The aim was a bulk modulus of 51 GPa for TlBiS2 (R-3m), with a tolerance of 2 GPa, reached by varying the pressure. All runs were done in UPET 0.3.1 at the PET-OMAD-S level. Runs were available for 0, 2, 4 and 6 GPa, and only for these.

At 0 GPa, the starting point, the result was 43 GPa.

The value from the first run was too low. That run had used an extreme setting, so all remaining settings lay on one side of it, and 2 GPa came next, giving 51 GPa.

With this the target of 51 GPa was met within the tolerance, and the search stopped.